# Effect of strain along [100] under uniaxial stress on the uniaxial stress of ReMo3S8 (Pmm2)

We want the strain along [100] under uniaxial stress at which ReMo3S8 (Pmm2) has a uniaxial stress of 3.924 GPa, to within 0.500 GPa. The runs below use PBE+D3(BJ) in GPAW 26.7.0. For this question, the choice is limited to -3, -1.5, +1.5 and +3 %, since those are the only settings at which runs are possible.

Starting at −1.5 %, we obtain −2.961 GPa. At this point the result is too low. It is known that more stretching needs more tensile stress. Following that, the next run uses +3 %, and the value there is 4.231 GPa. This falls inside the tolerance, so no further runs are needed. In total the search took two runs. For reference, interpolating between the runs puts exactly 3.924 GPa at about +2.81 %.